# Searching crystals of space group I-4m2 for a target transverse speed of sound

Using SevenNet-0 in SevenNet, I calculate the transverse speed of sound of 9 crystals of space group I-4m2 one at a time until one gives 2.817 km/s within 0.090 km/s. The mean atomic mass of each candidate is already known and is listed below.

| candidate | mean atomic mass (u) |
|---|---|
| CoNiCuRu | 71 |
| TaInSi2O8 | 40 |
| Zr2SiGeO8 | 34 |
| YTaSi2O8 | 38 |
| NiPtSi | 94 |
| ZrGeO4 | 38 |
| InAgAu2 | 154 |
| Hf2SiGeO8 | 49 |
| Ti2SiGeO8 | 27 |

In earlier results for crystals of space group I-4m2, the transverse speed of sound mostly falls as the mean atomic mass rises, so a higher mean atomic mass points to a lower transverse speed of sound. I picked candidates on that basis.

For InAgAu2, the first candidate, I get 0.570 km/s. To bring the value up, I pick CoNiCuRu, with a lower mean atomic mass (71 u), and get 2.027 km/s. The last result falls short, so I turn to Hf2SiGeO8, whose mean atomic mass of 49 u is lower. This gives 3.551 km/s. The search ends here with no match. Judging by what I have computed and by the rule I followed, the mean atomic mass should lie between 49 u and 71 u. Among the candidates I have not yet tried, none lies there. Of all the crystals I did compute, Hf2SiGeO8 came closest, with 3.551 km/s.